The question was at which share of Te replaced by S the mean nearest-neighbour distance of SnPb4Te4Se (Imm2) reaches 3.08 Å, within 0.01 Å. I answered it with PET-MAD-S 1.6 calculations in UPET 0.3.1. Only 0, 25, 50, 75 and 100 % are available as settings for these runs.

At 100 %, the first result was 2.97 Å. After the first result came back too low at an end of the range, the search could only go one way. 75 % was next in line and returned 2.99 Å. The step was in the right direction but too short, so the next run was at 50 %, giving 3.02 Å. Moving further in the same direction, to 0 %, gave 3.18 Å. A linear estimate from the last two runs gives about 31 %. Running at 25 %, the nearest setting available, gave 3.09 Å. The target is met at 25 %, with 3.09 Å, and the search took five runs.